We want to find the biaxial strain in the (010) plane at which TiNb (Cmmm) has a density of 6.85 g/cm³, give or take 0.01 g/cm³. The runs use PBEsol in SIESTA 5.4.2. For this question the available settings are 0, +1, +2 and +3 %. Intermediate values cannot be run.

We start at +2 % and obtain 6.75 g/cm³. The result so far is too low, and stretching a crystal usually lowers its density. On that basis the search continues with +1 %, which returns 6.80 g/cm³. A straight line through the last two runs reaches the target at about 0.0 %. The nearest available setting is 0 %, which gives 6.86 g/cm³. That is close enough to the target of 6.85 g/cm³, and the search stops after three runs.

Below, the same runs are set out in a single table, in the order in which they were carried out.

| strain (%) | density (g/cm³) |
|---|---|
| 2 | 6.75 |
| 1 | 6.80 |
| 0 | 6.86 |